This search covers 8 crystals that contain oxygen. The target is a density of 8.11 g/cm³, with a tolerance of 0.20 g/cm³, and I calculate the candidates singly with SevenNet-0+D3(BJ) in SevenNet 0.13.0.

The mean atomic mass of each candidate is already known and is listed below.

```
candidate  structure  mean atomic mass (u)
SiO2            Pbcn                 20.03
Mg2SiGeO6         R3                 24.53
SrTiO3        I4/mcm                 36.70
K2NiO2        I4/mmm                 33.78
CaH2O2         P-3m1                 14.82
HfSi2GeO8      I-4m2                 36.27
CdO         wurtzite                 64.20
Gd2O3          P-3m1                 72.50
```

Earlier results for crystals that contain oxygen show that those with a higher mean atomic mass mostly have a higher density, and I used this to guide my choice.

I started with Mg2SiGeO6. Its density comes out as 4.35 g/cm³.

Since the result is too low, I moved to CdO, whose mean atomic mass is higher at 64.20 u. The result is 6.41 g/cm³.

The value is too low. So the next pick is Gd2O3, whose mean atomic mass is higher, at 72.50 u. It gives 8.54 g/cm³.

None of my three runs produced the crystal I was after. The results and the search rule place its mean atomic mass between 64.20 u and 72.50 u, and no untried candidate on my list has a value there. The closest was Gd2O3, with 8.54 g/cm³.